## Setting the mean nearest-neighbour distance of HfS2 (CdI2 type) by adjusting the pressure

The aim of this search is to find the pressure at which the mean nearest-neighbour distance of HfS2 (CdI2 type) reaches 2.5188 Å, within 0.0020 Å. The question is answered with r2SCAN+D3(BJ) calculations in the unnamed code. For this question, the available settings are 0, 2, 4 and 8 GPa. Runs at any setting in between cannot be made.

Starting at 0 GPa, the calculation returns 2.5403 Å. Pressure usually brings the atoms closer together, as is known from physics. With the current value too high, this fixes the side on which the next setting lies, and 2 GPa was therefore run. Its result was 2.5287 Å. Drawing a straight line through the last two runs places the target near 3.7 GPa. The closest setting that can be used is 4 GPa, and there the result is 2.5184 Å. With this result the target of 2.5188 Å is met within the tolerance, and the search ends.